Tuning the mean nearest-neighbour distance of Cd3Hg3SeS5 (P3m1) through the biaxial strain in the (0001) plane

We seek the biaxial strain in the (0001) plane at which Cd3Hg3SeS5 (P3m1) attains a mean nearest-neighbour distance of 2.504 Å, within 0.002 Å, using Stillinger-Weber calculations in LAMMPS 22 Jul 2025. Calculations are, however, available only at -3, -2, -1 and 0 %, so the answer must be drawn from these settings alone.

A first calculation at 0 % produces 2.535 Å. It is known that stretching a crystal usually moves its atoms apart. As the result obtained so far is too high, the search moves accordingly to -1 %, where the value is 2.530 Å. The change was in the right sense but too small, and -3 %, beyond the last setting, is tried next. This yields 2.504 Å. As this is within the tolerance of the target, the search is complete, having required three runs in all.